## The density of states near the Fermi level of crystals of space group P4/mmm that contain silicon: a search for a given value

Among 9 crystals of space group P4/mmm that contain silicon, a crystal with a density of states near the Fermi level of 0.088 states/eV per atom, within 0.020 states/eV per atom, was sought. Candidates were calculated one after another with LAK in VASP. These calculations were based on structures that had earlier been relaxed with PBEsol.

Each candidate's mean atomic mass was available in advance and is shown in the table below.

| candidate | mean atomic mass (u) |
|---|---|
| SrMg4Si3 | 33.6 |
| CoRuSi4 | 45.4 |
| HfCo2Si | 81.1 |
| LaMnSi2 | 62.5 |
| HgRu2Si | 107.7 |
| BaMg4Si3 | 39.9 |
| LaMg4Si3 | 40.0 |
| Y2InPdSi4 | 63.9 |
| CoWSi4 | 59.2 |

For crystals of space group P4/mmm that contain silicon, a higher mean atomic mass had mostly coincided with a higher density of states near the Fermi level in earlier results, so candidates were selected with this in mind.

Starting with Y2InPdSi4, the density of states near the Fermi level was found to be 0.418 states/eV per atom. Since the result was too high, the next candidate was chosen with a lower mean atomic mass. This was SrMg4Si3 (33.6 u), which gave 0.060 states/eV per atom. A straight line through the last two results gave about 36.0 u for the mean atomic mass at the target. The candidate left closest to this was BaMg4Si3, at 39.9 u, and it gave 0.079 states/eV per atom. This crystal therefore matched the target of 0.088 states/eV per atom, and the search was complete after three runs.